Out of 14 crystals that contain vanadium, which one has an effective electron mass of 3.12 mₑ (within 0.10 mₑ)? To find out, we calculated the effective electron mass for the candidates one after the other, using PBEsol in CP2K.

Earlier calculations give us the minimum direct gap of each candidate, listed in the following table.

```
candidate     structure  minimum direct gap (eV)
NbVO5            Pmn2_1                      2.0
Ta3VN4O4             Cm                      1.6
Ba2VInO6          Fm-3m                      1.8
VCoSi      half-Heusler                      1.0
YV2InO8             I-4                      2.0
YV2AlO8             I-4                      2.1
LuVO4          I4_1/amd                      2.9
Mg2VBO6              R3                      3.1
VFeBi      half-Heusler                      0.9
TaVSb2O10          Amm2                      1.0
Rb2KVO8           I-42m                      1.3
VCoSn      half-Heusler                      1.1
VAg3O4             C2/c                      1.0
TaVP2O10           Amm2                      2.0
```

To pick candidates, we used a trend from earlier results for crystals that contain vanadium. There, a larger minimum direct gap mostly comes with a larger effective electron mass.

First we calculated VAg3O4: 1.29 mₑ.

Since this is too low, the next candidate should have a larger minimum direct gap. We chose YV2AlO8 (2.1 eV) and got 3.07 mₑ.

So the answer is YV2AlO8, with a value of 3.07 mₑ. Getting there took two runs.